This section describes a search for the biaxial strain in the (0001) plane at which the calculated effective hole mass of WMo3Se4S4 (P3m1) equals 0.852 mₑ within 0.020 mₑ. All runs used r2SCAN+rVV10 as implemented in VASP. Structural relaxation had been carried out with r2SCAN+D3(BJ) before the present calculations. Runs are available at -2, -1, 0 and +1 % and at no other settings.

The first run, at 0 %, gives 0.943 mₑ. As the result lies above the target and one point alone does not show which way to proceed, we tried −2 % next, obtaining 1.184 mₑ.

A straight line through the last two runs reaches the target at about +0.8 %. The nearest available setting is +1 %, which gives 0.861 mₑ. As this falls within the tolerance, the search stops, having taken three runs in total.